The question is at which share of As replaced by N the density of InAs (zinc blende) comes to 6.306 g/cm³, within 0.070 g/cm³. It was answered by calculations with PBE using VASP. No settings other than 0, 25, 50, 75 and 100 % can be used in the calculations.

Initially, a value of 5.982 g/cm³ was obtained at 50 %. As the value was too low and the direction of change was not yet known, a second run was made at 25 %. It gave 5.650 g/cm³. By a linear estimate, the target is reached at about 74 %. The run at the nearest setting, 75 %, yielded 6.303 g/cm³. As this falls within the tolerance, no further settings were examined.